We search for the biaxial strain in the (0001) plane that brings the volume per atom of MoSn3S8 (R-3m) to 24.127 Å³ ± 0.070 Å³, using r2SCAN in VASP. The accessible settings are limited to -1.2, 0, +1.2 and +2.4 %.

A first calculation at 0 % returns 23.265 Å³. The value so far is too low. Since stretching a crystal usually gives it more volume, the next run uses +2.4 %, which gives 24.160 Å³. This is within the tolerance, so the search ends after two runs.